## Solution: the strain along [010] under uniaxial stress needed for a given mean nearest-neighbour distance of TiTa3Si8 (C222)

Problem: find the strain along [010] under uniaxial stress for which the mean nearest-neighbour distance of TiTa3Si8 (C222) is 2.55 Å, within 0.01 Å. Method: calculations with r2SCAN, carried out in VASP. Only the settings -2.4, -1.2, 0, +1.2 and +2.4 % are available for the runs, so the answer has to be one of these.

We start at 0 %. The result is 2.53 Å. It is known that stretching a crystal usually moves its atoms apart. Since the value so far is too low, this points the search toward +1.2 %, and that setting gives 2.55 Å. That result is close enough to 2.55 Å, and the search stops after two runs.